The aim is to find the strain along [010] under uniaxial stress at which the transverse strain of PH20C20S12O4F6 (P-1) equals 0.486 %, within a tolerance of 0.050 %. The calculations use rVV10 in the unnamed code. The set of settings at which calculations were possible is limited to -1.5, -0.75, +0.75 and +1.5 %.

A first run is made at -0.75 %, giving 0.346 %. The value obtained so far is too low. Since a crystal that is stretched in one direction usually shrinks across it, the next run uses -1.5 %, which gives 0.516 %. This lies within the tolerance around the target of 0.486 %, and the search ends after two runs.